## Target formation energy within a set of crystals that contain rhenium

The task is to find, among 13 crystals that contain rhenium, one with a formation energy of −2.36 eV/atom within 0.05 eV/atom. The formation energy is calculated with LDA in SIESTA 5.4.2, candidate by candidate. The mean atomic mass of each candidate is already known:

```
candidate          mean atomic mass (u)
Re2TeSe3 (P3m1)                  122.82
ReW3O12 (I4mm)                    58.11
TaReSe2S2 (P3m1)                  98.20
Nb3ReS8 (R3m)                     60.12
ReTe2 (CdI2 type)                147.14
TiReSeS3 (P3m1)                   68.20
Rh5Re3 (Pmm2)                    134.15
MnReS4 (P-1)                      61.56
ReW2MoSe8 (Pm)                   106.80
VReS4 (P-6m2)                     60.90
V3Pt2Re3 (P-6m2)                 137.70
ReMo2SeS5 (Cm)                    68.60
Pt3ReSe7S (P3m1)                 113.03
```

Earlier results show that for crystals that contain rhenium the mean atomic mass and the formation energy mostly rise together: a higher mean atomic mass, a higher formation energy. The choice follows this rule.

Run 1, MnReS4: −0.82 eV/atom. Above target. The next candidate, ReW3O12, has a lower mean atomic mass of 58.11 u and gives −2.38 eV/atom. The target of −2.36 eV/atom is met, and the search ends with this crystal.